We ask at which pressure the volume per atom of Al4O5 (Cmcm) reaches 9.6 Å³, within 0.1 Å³. PBEsol calculations in the unnamed code answer this. Calculations are available only at 0, 2.5, 5, 7.5 and 10 GPa.

The first run, at 0 GPa, gives 10.3 Å³. Because pressure lowers the volume per atom, a result that is too high points to 5 GPa. That setting gives 9.9 Å³. The last step went the right way but not far enough. The next run, at 10 GPa, gives 9.6 Å³. The tolerance is met, and the search ends here.